Target: a volume per atom of 13.892 Å³ for NbAlRu2 (Heusler), with a tolerance of 0.030 Å³. We vary the pressure and calculate each case with PBEsol in GPAW. The available runs are at 0, 3, 6, 9 and 12 GPa only.

At 0 GPa the result is 14.364 Å³. So far the result is too high. The physics helps here: pressure lowers the volume per atom. Following that, we run 6 GPa and obtain 14.037 Å³. Fit a straight line to the last two results and the target lands at roughly 8.7 GPa. At 9 GPa, the nearest setting, we get 13.888 Å³. That is inside the tolerance. No further runs are needed.